# The density of KTaO3 (cubic perovskite) as a function of pressure

Using LDA in GPAW 26.7.0, I searched for the pressure that brings the density of KTaO3 (cubic perovskite) to 7.375 g/cm³, within 0.010 g/cm³. The settings are limited to 0, 2, 4 and 6 GPa, so any run has to use one of them.

The search began at 0 GPa, with a result of 7.242 g/cm³. The current value is too low. Pressure raises the density, so I chose 2 GPa as the next setting. It gave 7.307 g/cm³. A linear estimate from the last two runs points to about 4.1 GPa. I used 4 GPa, the closest available setting, and it gave 7.370 g/cm³. Since this lies within the tolerance, no further runs were needed. The search took three runs in total.